Task: find which of 11 crystals of space group P3m1 had a Fermi velocity of 3.41 ×10⁵ m/s, within 0.09 ×10⁵ m/s. The Fermi velocity was calculated with PBE in ABINIT 10.8.3, one candidate at a time.

Listed below is the mean atomic mass of each candidate, known in advance.

| candidate | mean atomic mass (u) |
|---|---|
| AlCuO2 | 30.6 |
| GaAuO2 | 74.7 |
| GaAgO2 | 52.4 |
| WMoN2 | 77.0 |
| MgSiAs2 | 50.6 |
| Nb2CN | 53.0 |
| TiInAs2 | 78.1 |
| GaCuO2 | 41.3 |
| Nb2CO | 53.5 |
| TiVC | 36.9 |
| TaVMo | 109.3 |

Among crystals of space group P3m1, a higher mean atomic mass had mostly gone with a higher Fermi velocity in earlier results. The search was steered by this.

First candidate: GaCuO2. Its Fermi velocity came out as 1.43 ×10⁵ m/s.

Result too low. Moved to a higher mean atomic mass with TaVMo (109.3 u): 3.78 ×10⁵ m/s.

Since the value was too high, the next candidate needed a lower mean atomic mass. TiInAs2, at 78.1 u, was run and gave 1.83 ×10⁵ m/s.

The search ended without a match. The results so far and the rule guiding the search indicated that the wanted crystal should have a mean atomic mass between 78.1 u and 109.3 u, but none of the untried candidates fell in that range. The closest result was that of TaVMo, at 3.78 ×10⁵ m/s.